At what biaxial strain in the (001) plane does Sc2Al3Ga2N7 (Cm) have a volume per atom of 9.250 Å³, within 0.020 Å³? PBEsol runs in VASP 6.6.1 are used to find out. The available settings are -3.6, -2.4, -1.2 and 0 %, and nothing in between can be run.

A first calculation at 0 % returns 9.544 Å³. Current value: too high. It is known that stretching a crystal usually gives it more volume. Accordingly, -1.2 % comes next and gives 9.389 Å³. The last two results, joined by a straight line, point to about -2.3 %. At -2.4 %, the closest setting, the value is 9.238 Å³. That is within the tolerance of the target, so the search ends.